Let me now determine at which biaxial strain in the (001) plane the volume per atom of Ag2As2Te3S3 (Cm) equals 31.09 Å³ to within 0.04 Å³. I calculate it with PBE, running VASP 6.6.1. I can only run the calculation at -0.5, 0, +0.5 and +1 %, so I will restrict the search to these settings.

Starting at +0.5 %, I find 31.17 Å³. So far the result is too high, and I know that stretching a crystal usually gives it more volume. That points me to -0.5 %. It gives 30.78 Å³. One result at -0.5 % and one at +0.5 % enclose the target. The run at 0 %, between the two, gives 30.98 Å³. I end the search without a match. Settings 0 % and +0.5 % bracket 31.09 Å³, yet both miss it by more than the tolerance. I report +0.5 %, the closer one, with 31.17 Å³, and note that linear interpolation puts the target near +0.29 %.

I collect every run from the steps above in the following table, in the order in which they were made.

| strain (%) | volume per atom (Å³) |
|---|---|
| 0.5 | 31.17 |
| -0.5 | 30.78 |
| 0 | 30.98 |